# Target mean nearest-neighbour distance for HfW2N3 (P-3m1): a search over the pressure

The aim here is to find the pressure that gives HfW2N3 (P-3m1) a mean nearest-neighbour distance of 2.1802 Å within 0.0020 Å. All calculations were done with PBE in SIESTA. Only 0, 4, 8 and 16 GPa can be used as settings.

At 0 GPa, the first calculation yields 2.1892 Å.

I found the value to be too high. As pressure usually brings the atoms closer together, the next setting to try was 8 GPa, and it gave 2.1725 Å.

Drawing a straight line through the two most recent results puts the target at roughly 4.3 GPa. The nearest setting I can use is 4 GPa. It gives 2.1806 Å.

This falls within the tolerance, which ends the search after three runs.